## Finding a crystal with a chosen volume per atom among crystals of space group Cm

Our task is to find, among 9 crystals of space group Cm, a crystal with a volume per atom of 10.100 Å³, within 0.700 Å³. Each candidate gets its own PBEsol calculation in VASP 6.6.1. The table gives the mean atomic mass of each candidate, which we know from the start:

```
candidate,mean atomic mass (u)
YGa4InN6,47
PtSnTe2S2,106
Hf3TeSe4S,112
FeCo5,58
In4SbAsP2,90
Sb4Te3S3,97
GeSn4C,93
SiGeSnN4,39
Al3Ga2InAsP5,47
```

If we look at earlier results for crystals of space group Cm, a higher mean atomic mass mostly comes with a larger volume per atom. We choose the next candidate with that in mind. First up is GeSn4C. It comes out at 25.365 Å³. Too high. We move to a lower mean atomic mass and take SiGeSnN4, whose mean atomic mass is 39 u. It gives 10.449 Å³. That is the one we want, so we stop the search after two runs.